For Cu2O (Pn-3m), the biaxial strain in the (001) plane is adjusted until the calculated maximum zone-centre phonon frequency without LO shift lies within 1.0 cm⁻¹ of 721.5 cm⁻¹. All runs use rigid-ion Morse in LAMMPS. Calculations are available only at the following settings: 0, +0.8, +1.6 and +2.4 %.

Starting at 0 %, the result is 706.0 cm⁻¹. An extreme setting was used first and gave a value below the target. The search is thus confined to the settings on the opposite side, of which +0.8 % is taken next. It yields 713.7 cm⁻¹. From the last two runs a linear estimate gives about +1.61 %, so the next run is at +1.6 %, the nearest setting to it. It returns 721.1 cm⁻¹. The result lies within the tolerance, so the search ends here.

All runs described above are listed below in the order in which they were made.

| strain (%) | max. phonon at Γ, no LO shift (cm⁻¹) |
|---|---|
| 0 | 706.0 |
| 0.8 | 713.7 |
| 1.6 | 721.1 |